Choosing among crystals with the wurtzite structure by c-axis lattice thermal conductivity at 300 K

The task is to find, among 8 crystals with the wurtzite structure, one with a c-axis lattice thermal conductivity at 300 K of 17.3 W/(m K) within 2.0 W/(m K). Candidates are calculated one after another using PET-OMat-S in UPET. The following table gives the Debye temperature for each candidate, as found in earlier calculations.

```
candidate,elastic Debye temperature (K)
GaAs,314.18
InSb,189.44
GaSb,241.63
ZnS,359.93
ZnTe,210.86
AlP,539.21
ZnO,408.60
ZnSe,265.92
```

For crystals with the wurtzite structure, previous calculations suggest that the Debye temperature and the c-axis lattice thermal conductivity at 300 K tend to rise together. We choose the next candidate on that basis.

The first candidate is ZnTe, whose c-axis lattice thermal conductivity at 300 K comes out at 13.0 W/(m K). The value lies below the target, and the next choice is therefore GaSb, with a higher Debye temperature of 241.63 K. Its result is 17.5 W/(m K). This crystal meets the requirement, so no further candidates need to be checked.